### Selecting a crystal by elastic constant C13 among crystals that contain zirconium

Which of 11 crystals that contain zirconium has an elastic constant C13 of 104.77 GPa, within 7.00 GPa? The elastic constant C13 is calculated with PET-OMAD-S in UPET 0.3.1, one candidate at a time.

Each candidate's formation energy, known from earlier calculations, is given in the following table.

| candidate | formation energy (eV/atom) |
|---|---|
| ZrHfNbN3 (P3m1) | -1.70 |
| ZrSi3Ge3C (P3m1) | 0.00 |
| ZrZnSb2 (R3m) | 0.11 |
| Zr2AlRh4Bi (R-3m) | -0.76 |
| ZrSiGeC (P3m1) | -0.11 |
| Zr2HfC2N (P3m1) | -1.35 |
| ZrTaN2 (P-3m1) | -1.35 |
| Zr3Hf2VN6 (P3m1) | -1.75 |
| ZrNb2MoN4 (P-3m1) | -1.10 |
| ZrHfAlN3 (I4mm) | -1.60 |
| ZrTi4Nb3N8 (R3m) | -1.66 |

The choice is guided by earlier results for crystals that contain zirconium: those with a higher formation energy mostly have a lower elastic constant C13. Starting with ZrNb2MoN4, the elastic constant C13 comes out as 188.59 GPa. ZrSiGeC follows, as its formation energy of -0.11 eV/atom is higher and the last result was too high. The result is 37.14 GPa. Drawing a straight line through the last two results points to a formation energy of about -0.55 eV/atom. Zr2AlRh4Bi, with -0.76 eV/atom, is nearest among those left and gives 108.06 GPa. This matches the target of 104.77 GPa within the tolerance, and after three runs the crystal sought has been found.